**Searching crystals that contain aluminium for a given mean nearest-neighbour distance**

The mean nearest-neighbour distance is to be 2.298 Å, within 0.040 Å, for one of 12 crystals that contain aluminium. Candidates are calculated singly with PBEsol, using VASP. The table gives the known mean atomic mass of each candidate.

| candidate | mean atomic mass (u) |
|---|---|
| Al6Sb5P (Pm) | 66.8 |
| Li2AlInS4 (I-4) | 35.5 |
| Al3AsP2 (Imm2) | 36.3 |
| AlAu2 (I4/mmm) | 140.3 |
| AlB6P3N4 (Cm) | 17.2 |
| AlRu3 (Fm-3m) | 82.5 |
| Al3GaS6 (Cm) | 34.3 |
| AlAs (Pa-3) | 51.0 |
| ScAlB2N4 (Pm) | 18.7 |
| AlCuRh2 (Pmm2) | 74.1 |
| AlInO3 (R-3c) | 38.0 |
| AlIn5As3P3 (P3m1) | 76.6 |

In earlier results for crystals that contain aluminium, the mean atomic mass and mean nearest-neighbour distance mostly rise together, a higher mean atomic mass going with a larger mean nearest-neighbour distance. This shapes the choice.

The calculation for AlB6P3N4, taken first, gives 1.706 Å. The result is too low, so a crystal with a higher mean atomic mass comes next: AlCuRh2, with a mean atomic mass of 74.1 u. It gives 2.570 Å. A linear estimate from the last two results gives a mean atomic mass of roughly 56.2 u. The closest remaining candidate is AlAs, at 51.0 u, which gives 2.428 Å. The linear estimate for the mean atomic mass is about 29.9 u. The nearest candidate left is Al3GaS6 (34.3 u), giving 2.287 Å. The result agrees with the target of 2.298 Å within the tolerance, so this is the crystal sought.